## Tuning the mean nearest-neighbour distance of Co4Pd (I4/mmm) through the biaxial strain in the (100) plane

To find the biaxial strain in the (100) plane at which Co4Pd (I4/mmm) attains a mean nearest-neighbour distance of 2.432 Å, within 0.002 Å, we performed a series of PBEsol calculations with VASP. Since runs are possible only at -1.5, -0.75, 0, +0.75 and +1.5 %, the answer is restricted to these values.

The first calculation, at 0 %, gives 2.437 Å. It is known that stretching a crystal usually moves its atoms apart. As the current result was too high, this pointed to -1.5 % as the next setting, and the run there gave 2.414 Å.

As the target is bracketed by -1.5 % and 0 %, we next calculated at -0.75 %, which lies between them, and found 2.425 Å. The search ended without a suitable setting. The results for the neighbouring settings -0.75 % and 0 % bracket the target of 2.432 Å, but neither lies within the tolerance. The closer of the two is 0 %, at 2.437 Å, and linear interpolation between them places the target at about -0.31 %.